The biaxial strain in its plane at which WMoSe4 (single layer) has a minimum direct gap of 1.57 eV (tolerance 0.02 eV) is determined from a series of GFN1-xTB calculations with tblite 0.8.0. Calculations are available only at 0, +1, +2 and +3 %.

The search begins at 0 % with a result of 1.64 eV. Run 1 was placed at a boundary setting and returned a value above the target. All remaining candidates lie on one side of it. The next run, at +1 %, returned 1.52 eV. No setting meets the tolerance. The neighbouring settings 0 % and +1 % bracket the target 1.57 eV, but neither result is close enough. The closest is +1 %, with 1.52 eV. Linear interpolation between the two results reaches the target at about +0.6 %.